The aim of this search is to find which of 9 crystals that contain cadmium has a band gap of 2.439 eV, within 0.090 eV. The band gap is calculated for one candidate at a time with GLLB-SC in GPAW 26.7.0. Before the present calculations, PBEsol had been used to relax the crystal structures.

The mean atomic mass of each candidate is already known and is listed in the following table.

| candidate | structure | mean atomic mass (u) |
|---|---|---|
| Ga2CdTe4 | I-4 | 108.9 |
| Cd4Te2SeS | Pm | 102.0 |
| Cd6Te3Se2S | P3m1 | 103.9 |
| MgZnCd2F8 | Immm | 38.9 |
| Zn3Cd3SeS5 | P3m1 | 64.4 |
| CdPbS2 | Pmmn | 95.9 |
| Mg6ZnCdO8 | P4/mmm | 28.2 |
| CdHgS2 | R3m | 94.3 |
| Mg3CdO4 | Pm-3m | 31.2 |

Earlier results for crystals that contain cadmium show that those with a higher mean atomic mass mostly have a smaller band gap, and this guides the choice of candidates.

The search started from CdPbS2, for which the calculated band gap is 1.329 eV. Since the value falls short of the target, the next candidate was chosen with a lower mean atomic mass. This is Zn3Cd3SeS5, at 64.4 u, and the result was 2.387 eV. As this agrees with the target of 2.439 eV, the crystal in question is the one sought, found after two runs.